The aim of this part of the work was to locate the pressure for which the width of the top valence band of BAs (zinc blende) equals 5.87 eV within a tolerance of 0.05 eV. The calculations were carried out with PBE in the unnamed plane-wave code. Since runs are possible only at -2, -1, 0, 0.9, 2.1, 4.5, 9, 15, 22.5 and 30 GPa, the answer is restricted to these values.

At -1 GPa, the initial run gives 5.02 eV. Being too low, this result called for a second run to establish the direction of change. At 9 GPa, we obtain 5.43 eV. From a linear estimate through the previous two runs, the target should lie at about 19.73 GPa. The closest setting that can be used is 22.5 GPa, and it gives 5.87 eV. The result is thus within the tolerance, and the search concluded after three runs in total.